At which strain along [1-100] under uniaxial stress does the Drude plasma energy of MoP (WC type) reach 5.570 eV, within 0.008 eV? Calculations with PBEsol in the unnamed code answer this. Runs can only be done at -1.5, -0.75, 0, +0.75 and +1.5 %.

At +1.5 %, the first value is 5.514 eV. The first run used a setting at one end of the range, and its result was too low. Only settings on one side of it remain. The next run uses +0.75 % and gives 5.540 eV. By a linear estimate from the last two runs, the target lies at about -0.12 %. The next run uses the nearest setting, 0 %, and gives 5.549 eV. Drawing a straight line through the last two results puts the target near -1.75 %. The next run is at -1.5 %, the nearest setting available, and gives 5.612 eV. A straight line through the last two points crosses the target at about -0.50 %. Of the available settings, -0.75 % is nearest. It gives 5.588 eV. The search ends without a match. Between -0.75 % and 0 %, two adjacent settings, the result passes 5.570 eV, yet neither lands within the tolerance. -0.75 % comes closest, giving 5.588 eV. Interpolating linearly between them gives a setting of about -0.40 %.